## Search over biaxial strain in the (001) plane for a target mean nearest-neighbour distance of Cu4SeSO2 (P2)

Target: a mean nearest-neighbour distance of 2.0360 Å (tolerance 0.0007 Å) for Cu4SeSO2 (P2), to be reached by adjusting the biaxial strain in the (001) plane. Method PBEsol, code Quantum ESPRESSO. The choice of setting is restricted to -2.25, -1.5, -0.75 and 0 %.

A first calculation at 0 % yields 2.0380 Å. Stretching a crystal usually moves its atoms apart. With the value too high, −1.5 % is the next setting, and it yields 2.0314 Å. A straight line through the last two runs reaches the target at about −0.45 %. The nearest available setting is −0.75 %, which gives 2.0343 Å. The target, 2.0360 Å, lies between the results for −0.75 % and 0 %, which are adjacent settings. Both miss the tolerance. Closest: −0.75 % (2.0343 Å). A straight line between the two points gives about −0.41 %.

All runs described above are listed below in the order in which they were made.

| strain (%) | mean nearest-neighbour distance (Å) |
|---|---|
| 0 | 2.0380 |
| −1.5 | 2.0314 |
| −0.75 | 2.0343 |